# Screening crystals that contain antimony for a target Young's modulus

We searched among 12 crystals that contain antimony for one with a Young's modulus of 70 GPa, within 1 GPa, calculating the Young's modulus with GFN1-xTB in tblite for one candidate at a time.

Values of the volume per atom for all candidates are available from earlier calculations and are listed below.

```
candidate	volume per atom (Å³)
Al2Ga2SbAs3 (R3m)	23.918
Ga3SbN4 (Pm)	13.295
Ga3InSbN3 (Pmm2)	15.894
Ga5SbAs4 (I-4m2)	25.050
AlGa3SbP3 (P3m1)	23.358
B4SbAsP2 (R3m)	13.355
Al4Ga4SbP7 (Pm)	22.529
Al5SbP4 (Imm2)	21.949
Al4SbAsP2 (I-42m)	22.159
Al4SbP3 (Amm2)	22.073
AlGa7SbAs5P2 (Pm)	23.919
Ga4SbP3 (Amm2)	23.927
```

Earlier results for crystals that contain antimony link a larger volume per atom to a lower Young's modulus in most cases, and this tendency served as a guide in choosing among them.

The search started with Ga4SbP3, whose Young's modulus comes out as 85 GPa. This is above the target, so we turned to a crystal with a larger volume per atom, namely Ga5SbAs4 (25.050 Å³), which gives 70 GPa. With agreement within the tolerance, this crystal is the one sought, found after two runs.